We ask what biaxial strain in the (010) plane brings the density of MnCdSe2 (Cm) to 5.23 g/cm³, allowing a deviation of 0.01 g/cm³. The answer is sought through calculations with PBEsol in VASP 6.6.1. At our disposal are runs at the settings -1.6, -0.8, 0, +0.8 and +1.6 % and at no others, and it is within this set that the answer has to be found.

A first calculation at -1.6 % yields 5.30 g/cm³.

It is known that stretching a crystal usually lowers its density. With the current value too high, this fixes the side on which the search must continue, and the run with -0.8 % returned 5.26 g/cm³.

The last two runs, joined by a straight line, suggest that the target is reached at about -0.20 %. We therefore take 0 %, the nearest setting, and obtain 5.23 g/cm³.

The value is within the tolerance, so the search stops at this point.